Screening crystals with the half-Heusler structure by lattice parameter a

Among 13 crystals with the half-Heusler structure, we looked for one with a lattice parameter a of 5.07 Å, allowing 0.03 Å, and evaluated the candidates one by one with PET-OMat-S in UPET 0.3.1.

The mean atomic mass, already known for every candidate, is listed below.

| candidate | mean atomic mass (u) |
|---|---|
| ErNiSb | 116 |
| TaAlPt | 134 |
| TmNiSb | 116 |
| TiPdSi | 61 |
| TiNiSi | 45 |
| VNiSi | 46 |
| NiRuSi | 63 |
| ZrCoBi | 120 |
| BaSrSi | 84 |
| MgAuN | 78 |
| NiSiC | 33 |
| CoPtGe | 109 |
| TiPtSi | 90 |

For crystals with the half-Heusler structure, earlier results show a larger lattice parameter a mostly where the mean atomic mass is higher, so this trend guides the search. We started with TiPtSi, which gives 5.90 Å. The value is above the target, and the next candidate therefore has a lower mean atomic mass. For VNiSi, with 46 u, the result is 5.47 Å. The result exceeds the target, so the next choice was NiSiC, with its lower mean atomic mass of 33 u. It gives 5.07 Å. This is within the tolerance, so the crystal sought has been found after three runs.